## Search over share of Al replaced by In for a given lattice parameter a of Al6SbAs3P2 (Cm)

For Al6SbAs3P2 (Cm), we look for the share of Al replaced by In at which the lattice parameter a equals 7.54 Å within a tolerance of 0.03 Å. The answer is found by running PBE calculations in the unnamed code at several settings. Calculations in this data set can be run only at 0, 16.7, 66.7, 83.3 and 100 %, and no intermediate settings are available.

A first calculation at 16.7 % returns 7.10 Å. Being too low, this first value calls for a second run to find the direction. At 66.7 % the result is 7.35 Å.

That step moved toward the target without reaching it. Going further in the same direction, the run at 83.3 % gives 7.46 Å. According to a linear estimate based on the last two runs, the target is reached at about 95 %. The nearest available setting is 100 %, where the result is 7.56 Å. The result falls within the tolerance around the target 7.54 Å, which ended the search after four runs.

The runs described above are summarised in the table that follows, listed in the order in which they were run.

```
share replaced (%)  a (Å)
16.7                 7.10
66.7                 7.35
83.3                 7.46
100                  7.56
```